Task: find the biaxial strain in the (110) plane at which the mean nearest-neighbour distance of Sr2ZrSnO6 (I4/m) reaches 2.153 Å, within 0.002 Å. Calculations use PBEsol in GPAW. Runs are possible at -2, -1, 0, +1 and +2 % only.

At 0 %, the first calculation gives 2.165 Å. It is known that stretching a crystal usually moves its atoms apart. The value is too high, so -2 % is the next setting. It gives 2.139 Å. A straight line through the last two runs reaches the target at about -0.9 %. The nearest available setting is -1 %. It gives 2.152 Å. That meets the target of 2.153 Å within the tolerance. No further runs are needed.